**Finding a crystal with a target band gap among crystals that contain tungsten**

Which of 11 crystals that contain tungsten has a band gap of 1.457 eV, within 0.030 eV? We calculate the band gap for one candidate at a time, with PBE0@PBE in GPAW 26.7.0. All structures had first been relaxed with a separate method, rev-vdW-DF2. The mean atomic mass of every candidate is already known:

| candidate | structure | mean atomic mass (u) |
|---|---|---|
| W2SeS3 | P2/m | 90.5 |
| WSi2GeO8 | I-42m | 36.7 |
| WMo3Te5S3 | Pm | 100.5 |
| WSe2 | P6_3/mmc | 113.9 |
| WMoS4 | P-6m2 | 68.0 |
| WMo2S6 | P3m1 | 63.1 |
| W2TeSe3 | P3m1 | 122.0 |
| WO2 | P6_3/mmc | 71.9 |
| W2Te3Se | P-6m2 | 138.2 |
| WMo3Te8 | Pmm2 | 124.4 |
| WSeS | P-6m2 | 98.3 |

Among crystals that contain tungsten, a higher mean atomic mass mostly goes with a smaller band gap, according to earlier results. This helps us choose.

Candidate one is W2SeS3, and its band gap is 2.059 eV.

To come down, we choose W2Te3Se, whose mean atomic mass is higher, at 138.2 u. Its result is 1.469 eV.

That is close enough to the target of 1.457 eV, so this crystal is the answer.